The biaxial strain in the (010) plane that gives ZrTiSi4 (F222) a chosen density

Here, PBEsol calculations in GPAW locate the biaxial strain in the (010) plane that gives ZrTiSi4 (F222) a density of 4.733 g/cm³ to within 0.010 g/cm³. Only the settings -1.6, -0.8, 0, +0.8 and +1.6 % are available for this search.

The search begins at 0 %, which yields 4.611 g/cm³. So far the result is too low, and stretching a crystal usually lowers its density. The next run therefore uses -0.8 % and yields 4.675 g/cm³. A linear estimate from the last two runs puts the target near -1.52 %. The run at -1.6 %, the closest setting available, gives 4.740 g/cm³. With this result inside the tolerance, the search concludes after three runs.